My goal was to find, among 12 cadmium-doped crystals, one whose change in volume per atom comes to -1.8 % within 0.2 %. I ran LDA calculations in the unnamed code for one candidate at a time. For each candidate, the distance to the site's neighbours is known from calculations done before:

| candidate | crystal structure | defect | mean distance to neighbours (Å) |
|---|---|---|---|
| Li2SiO3 | Cmc2_1 | Cd-doped, cell of 36 atoms | 2.3020 |
| GaInSbAs | R3m | Cd-doped, cell of 28 atoms | 2.6732 |
| ScAlGaInO6 | R3 | Cd-doped, cell of 40 atoms | 2.1788 |
| Na2Au | I4/mcm | Cd-doped, cell of 24 atoms | 3.3599 |
| Y2Ga8Co | Cmmm | Cd-doped, cell of 33 atoms | 2.9492 |
| ZnHg2Te3 | Imm2 | Cd-doped, cell of 30 atoms | 2.7685 |
| LaPd2As2 | I4/mmm | Cd-doped, cell of 25 atoms | 2.6617 |
| GaIn3SbP3 | R3m | Cd-doped, cell of 32 atoms | 2.5696 |
| LaYAl2O6 | R32 | Cd-doped, cell of 40 atoms | 2.1177 |
| In | fcc | Cd-doped, cell of 27 atoms | 3.2364 |
| Sc3In2N5 | R-3m | Cd-doped, cell of 30 atoms | 2.3604 |
| Al3GaIn2As6 | C2/m | Cd-doped, cell of 36 atoms | 2.8716 |

From what we already know about cadmium-doped crystals, a smaller change in volume per atom usually comes with a larger distance to the site's neighbours. That guided the next pick.

I started with Cd-doped LaYAl2O6, whose change in volume per atom came out at 4.1 %. That was too high. I tried Cd-doped In next, with a distance to the site's neighbours of 3.2364 Å, which is larger, and found -0.5 %. Too high. Next I took Cd-doped Na2Au, whose distance to the site's neighbours is larger (3.3599 Å), and got -1.7 %. That makes this the crystal I was after, matching -1.8 % closely enough.